**Finding the biaxial strain in its plane at which Al5InTe3Se3 (single layer) reaches a target band gap**

Calculations with r2SCAN in GPAW 26.7.0 are used to find the biaxial strain in its plane at which the band gap of Al5InTe3Se3 (single layer) equals 1.943 eV within 0.030 eV. The available settings are 0, +1, +2 and +4 %. No other setting can be run.

The first run, at 0 %, gives 2.073 eV.

The first run used the setting at one end of the range, and its result was too high. Only settings on one side remain, so the next run used +2 %, which gave 1.825 eV.

A straight line through the last two runs reaches the target at about +1.0 %. The nearest available setting, +1 %, gives 1.954 eV.

That result is within the tolerance, and the search stops after three runs.